## A screen of crystals that contain niobium for a chosen Fermi velocity

Among 10 crystals that contain niobium, one with a Fermi velocity of 3.84 ×10⁵ m/s, within 0.10 ×10⁵ m/s, was searched for by calculating candidates one by one with WC in Quantum ESPRESSO. All calculations were performed on structures relaxed beforehand with PBE.

Known values of the mean atomic mass for all candidates are given in the following table.

```
candidate,mean atomic mass (u)
NbMn (Cmmm),73.9
ZrNbCN (R3m),52.5
TaNbP2 (P3m1),84.0
NbAlNiCu (P4mm),60.5
NbAs (WC type),83.9
TaNbN2 (P3m1),75.5
TiNbCu2 (Pmm2),67.0
NbP (WC type),61.9
NbN (rock salt),53.5
NbC (WC type),52.5
```

In earlier results for crystals that contain niobium, those with a higher mean atomic mass were mostly found to have a lower Fermi velocity, and the candidates were selected accordingly.

Starting with ZrNbCN, we obtain a Fermi velocity of 6.46 ×10⁵ m/s. Next, TiNbCu2 was chosen for its higher mean atomic mass of 67.0 u, since the previous value was too high. It yields 3.77 ×10⁵ m/s. This crystal is therefore the one sought, and the search ended after two runs.